### Tuning the volume per atom of Cs2SnI5Cl (I4mm) by pressure

Calculations with PET-OMat-S in UPET are used to find a suitable pressure for Cs2SnI5Cl (I4mm). The target is a volume per atom of 40.20 Å³. The tolerance is 0.50 Å³. Runs are possible only at the following settings: 0, 1, 2 and 4 GPa.

At 0 GPa, the first run gives 47.27 Å³. The current value is too high. It is known that pressure lowers the volume per atom. The search therefore moves to 2 GPa, which gives 39.90 Å³. The result is close enough to the target. The search finishes after two runs.